### Crystals that contain silver: a search by band gap

Goal: a band gap of 0.812 eV, within 0.070 eV. Candidates: 8 crystals that contain silver. Method: HSE06 in VASP 6.6.1, one candidate per run. Each candidate has a known mean nearest-neighbour distance from earlier calculations. See the table.

```
candidate   structure  mean nearest-neighbour distance (Å)
Sc2CuAgS4         I-4                                 2.41
ScAg2BiS4        P2/m                                 2.68
Sc2CuAgS4      P222_1                                 2.42
ScAg2SbS4        P2/m                                 2.67
ScAg2AsS4        P2/m                                 2.62
AlGaAg2O4       P-6m2                                 2.00
NaAl2AgSe4        I-4                                 2.48
MgAg2SnTe4       Ama2                                 2.77
```

Among crystals that contain silver, earlier results link mean nearest-neighbour distance and band gap. A larger mean nearest-neighbour distance mostly means a smaller band gap. We pick candidates on that basis.

First candidate: AlGaAg2O4. Result: 2.380 eV. Too high. Next is NaAl2AgSe4, whose mean nearest-neighbour distance is larger (2.48 Å). The result is 2.830 eV. This is further from the target, not closer. So the mean nearest-neighbour distance is not the only factor. We go on with the search after NaAl2AgSe4. Since the result lies above the target, the next candidate should have a larger mean nearest-neighbour distance. The crystal MgAg2SnTe4, with 2.77 Å, gives 0.820 eV. The result meets 0.812 eV. This is the crystal we sought, found after three runs.